Question: which of 10 crystals with the antifluorite structure has a density of states near the Fermi level of 0.60 states/eV per atom, within 0.03 states/eV per atom? The density of states near the Fermi level is calculated with PBEsol in FLEUR MaX-R8.1, one candidate at a time. The geometries come from a prior relaxation with PBE. The table lists the known mean atomic mass of each candidate.

| candidate | mean atomic mass (u) |
|---|---|
| In2Pt | 141.6 |
| In2Au | 142.2 |
| Al2Mo | 50.0 |
| Al2Au | 83.6 |
| Si2Sn | 58.3 |
| Ga2Pt | 111.5 |
| Mg2Sn | 55.8 |
| Al2Pt | 83.0 |
| Al2W | 79.3 |
| Ti2Ni | 51.5 |

Since earlier results for crystals with the antifluorite structure mostly pair a higher mean atomic mass with a lower density of states near the Fermi level, the search is guided by the mean atomic mass.

The search starts with In2Pt, which gives 0.40 states/eV per atom. To raise the result, the next crystal has a lower mean atomic mass: Al2Au, 83.6 u, giving 0.31 states/eV per atom. Against the rule of thumb, the result for Al2Au lies further from the target. Mean atomic mass alone does not decide the outcome, and the search goes on. Since the value is too low, the next candidate has a lower mean atomic mass: Si2Sn, with 58.3 u. Result: 0.61 states/eV per atom. This is the crystal sought, and the search stops here after three runs.